### Which of the crystals of space group P-3m1 that contain silicon has the wanted elastic constant C12

The aim is to find, among 13 crystals of space group P-3m1 that contain silicon, one with an elastic constant C12 of 40.5 GPa (tolerance 5.0 GPa). Each candidate is calculated in turn with PET-OMat-S in UPET 0.3.1. The table lists the volume per atom for each candidate, from previous calculations.

| candidate | volume per atom (Å³) |
|---|---|
| Ta4V6GaSi | 14.98 |
| Ba2EuSi6 | 23.99 |
| ZrSi2N3 | 9.47 |
| Ni2RuSi6 | 13.97 |
| BaCaSi4 | 23.49 |
| SrTi2Si2 | 24.03 |
| Ni3IrSi2 | 11.63 |
| CoPt2Si6 | 15.09 |
| MnCo2RuSi2 | 11.73 |
| LiAgSi2B2 | 13.68 |
| Ta4V6SiPb | 15.68 |
| YZn2Si2 | 19.53 |
| CoRu2Si6 | 14.46 |

Earlier results for crystals of space group P-3m1 that contain silicon show that those with a larger volume per atom mostly have a lower elastic constant C12. That guides the choice here. First candidate: CoPt2Si6, with an elastic constant C12 of 113.1 GPa. That is above target. Next is BaCaSi4, with a larger volume per atom of 23.49 Å³. Result: 43.1 GPa. That is close enough to 40.5 GPa to be within the tolerance, so this crystal is the one sought.